Setting the biaxial strain in the (100) plane to reach a target volume per atom in Pt2Si (I4/mmm)

At which biaxial strain in the (100) plane does the volume per atom of Pt2Si (I4/mmm) come to 14.94 Å³, within 0.03 Å³? We answered this with SCAN+rVV10 calculations in VASP. Only 0, +1.2, +2.4 and +3.6 % are available as settings for the runs.

The run at 0 % gives 14.89 Å³.

The current result is too low. Because stretching a crystal usually gives it more volume, the search moved to +2.4 %, which gave 15.16 Å³.

Between 0 % and +2.4 % the result crosses the target, so the next setting is +1.2 %. It gives 15.03 Å³.

Neither 0 % nor +1.2 % gives a result within the tolerance, although the two settings are neighbours and the target of 14.94 Å³ lies between their results. The best result is 14.89 Å³, for 0 %. A straight line through both results reaches the target at roughly +0.4 %.